**Finding a crystal with a wanted formation energy among crystals that contain lithium**

Using PBEsol in Quantum ESPRESSO, we calculate the formation energy of 14 crystals that contain lithium one at a time until we find one at -2.269 eV/atom, within 0.070 eV/atom. Previous calculations supply the mean nearest-neighbour distance of each candidate. They are summarised in the following table.

| candidate | structure | mean nearest-neighbour distance (Å) |
|---|---|---|
| Na2LiCuS2 | P-6m2 | 2.507 |
| KLiNb2S6 | R32 | 2.471 |
| Sr3LiIrO6 | R-3c | 2.130 |
| Li4SiGeO6 | Cm | 1.756 |
| Li4CdAu2Sn | R3m | 2.752 |
| LiCu3O2 | R-3m | 1.812 |
| CsLiNb2S6 | R32 | 2.506 |
| NaLiAl2O4 | C2/m | 1.991 |
| Li2ZnSnS4 | I-42m | 2.358 |
| LiTaTe2 | P6_3/mmc | 2.808 |
| LiTiS2 | P-3m1 | 2.464 |
| LiBr | CsCl type | 3.000 |
| Li3OF | Pm-3m | 1.975 |
| LiCuAg2Se2 | P-6m2 | 2.657 |

For crystals that contain lithium, previous results suggest that the mean nearest-neighbour distance and the formation energy tend to rise together: a larger mean nearest-neighbour distance mostly means a higher formation energy. The search makes use of this. We started with LiTiS2, which gives -1.532 eV/atom. The result is above the target, which points to a crystal with a smaller mean nearest-neighbour distance. Next is Sr3LiIrO6 (2.130 Å), giving -2.231 eV/atom. This crystal meets the target within the tolerance, so no further candidates were needed after two runs.